Calculations with LDA in CP2K 2026.2 are used to find the biaxial strain in the (10-10) plane at which the mean nearest-neighbour distance of AlSb (wurtzite) comes to 2.6109 Å, within 0.0010 Å. Calculations can be run only at the settings -2.25, -1.5, -0.75 and 0 %, so the answer has to be taken from among these values.

The first run, at 0 %, gives 2.6386 Å. Here the value is too high, and stretching a crystal usually moves its atoms apart. This points to -1.5 % as the next setting, which yields 2.6195 Å. A straight line through the last two runs reaches the target at about -2.18 %. The nearest available setting is -2.25 %, which gives 2.6104 Å. The target, 2.6109 Å, is reached within the tolerance, so the search ends.